Target: a basal-plane lattice thermal conductivity at 300 K of 23.2 W/(m K) for Al2GaN3 (P4/nmm), within 1.0 W/(m K). The setting varied is pressure, and each run uses PBEsol in VASP. Calculations are restricted to 0, 5, 10 and 20 GPa, with no values in between.

The first run, at 5 GPa, gives 28.0 W/(m K). As the value is too high and the direction is not yet known, the next run is at 0 GPa. It yields 22.5 W/(m K). The result is close enough to the target, and no further runs are needed.